# Finding the biaxial strain in the (111) plane that gives C (diamond) a desired density

We ask at which biaxial strain in the (111) plane the density of C (diamond) reaches 3.61 g/cm³, within 0.01 g/cm³, and answer this with PBEsol calculations in Quantum ESPRESSO. Runs are available at -1.5, -0.75, 0, +0.75 and +1.5 % and at no other settings.

A first run at 0 % returns 3.56 g/cm³. The value so far is too low. Since stretching a crystal usually lowers its density, the next run moved to −1.5 %, which gave 3.66 g/cm³.

The linear estimate based on the last two runs is about −0.75 %. Running at −0.75 %, the nearest setting on offer, gives 3.61 g/cm³. That result lies within the tolerance, and no further runs were needed. The search took three runs in total.